The question was at which pressure Cu (fcc) would have a volume per atom of 11.26 Å³, to within 0.03 Å³. Calculations with MEAM in LAMMPS were used to answer it. The only settings at which runs could be carried out were 0, 2.5, 5, 7.5 and 10 GPa.

A first run was made at 10 GPa. It gave 11.10 Å³.

At this point the value was too low. From physics, pressure lowers the volume per atom. Following this, 5 GPa was run next and gave 11.42 Å³.

A straight line through the last two runs reached the target at about 7.5 GPa. The nearest available setting was 7.5 GPa, which gave 11.25 Å³.

This met the target of 11.26 Å³ within the tolerance, so the search was complete.